**Pressure required for a target lattice parameter b in PtIrRuMo3 (Amm2)**

To find the pressure giving PtIrRuMo3 (Amm2) a lattice parameter b of 2.7237 Å (tolerance 0.0040 Å), a series of PET-OMAD-S calculations was run in UPET 0.3.1. Runs are limited to 0, 4, 8, 12 and 16 GPa.

The first run, at 8 GPa, gives 2.7158 Å.

The current result is too low. Since pressure usually shortens the lattice parameters, the next run uses 4 GPa, on the side this indicates. It gives 2.7342 Å.

Settings 4 GPa and 8 GPa are adjacent among those available, and the target of 2.7237 Å lies between their results. Neither result is within the tolerance. The closest is that of 8 GPa, at 2.7158 Å. Linear interpolation between the two results reaches 2.7237 Å at about 6.3 GPa.